Selecting crystals that contain magnesium by volume per atom

Among 12 crystals that contain magnesium, the one sought has a volume per atom of 9.378 Å³, allowing 0.900 Å³. Its volume per atom is obtained candidate by candidate with SCAN+rVV10 in VASP 6.6.1.

Each candidate's mean atomic mass, known beforehand, is given in the following table.

```
candidate	structure	mean atomic mass (u)
Mg2ZnS3	P-3m1	35.0
MgZn3Se4	P-4m2	67.0
MgTiPt2	P4/mmm	115.6
Mg2SiGeO6	C2/m	24.5
Mg4Te3S	Cm	64.0
MgO	CsCl type	20.2
MgHfO3	R-3	50.2
MgAu2SiSe3S	Cm	89.4
MgSiO3	Cmcm	20.1
MgCd2S3	Immm	57.6
MgAlSbTe	R3m	75.2
Mg2ZnCdTe4	P3m1	92.1
```

For crystals that contain magnesium, earlier results show that the volume per atom is mostly larger where the mean atomic mass is higher. This rule guides which candidate comes next. Starting with Mg4Te3S gives 30.223 Å³. Since the result exceeds the target, MgSiO3 follows, its mean atomic mass being lower at 20.1 u. The result is 8.034 Å³. Linear estimate: a mean atomic mass near 22.8 u. The closest remaining candidate is Mg2SiGeO6, at 24.5 u, with a result of 8.526 Å³. Here the crystal that was looked for is found, and no further candidates are needed.